## CaMoO4 (I4_1/a): the biaxial strain in the (001) plane that gives the wanted mean nearest-neighbour distance

For CaMoO4 (I4_1/a), the biaxial strain in the (001) plane giving a mean nearest-neighbour distance of 1.8827 Å (within 0.0003 Å) is determined by a series of LDA runs in SIESTA. No settings other than -2, -1, 0, +1 and +2 % were considered in the runs.

The search is started at 0 %, which gives 1.8811 Å.

So far the value is too low. +2 % is tried next, since stretching a crystal usually moves its atoms apart. It gives 1.8829 Å.

This is within the tolerance, and the search is ended.

An interpolation between the runs gives about +1.78 % as the setting for exactly 1.8827 Å.